For Zn4Cd2SnPbTe8 (Pm), the biaxial strain in the (010) plane was sought at which the strain normal to the plane equalled 1.808 % to within 0.200 %. The runs used r2SCAN in VASP 6.6.1. Calculations could be carried out only at -2.4, -1.2, +1.2 and +2.4 %.

A first calculation was made at +1.2 %. The result was −0.890 %. Because a crystal that is stretched in a plane usually gets thinner across it, a result that was too low indicated which side to search next. The workflow ran −1.2 % and obtained 0.937 %.

A straight line through the last two runs reached the target at about −2.3 %. The nearest setting available was −2.4 %, which gave 1.939 %. The tolerance was met at this point, and the search ended.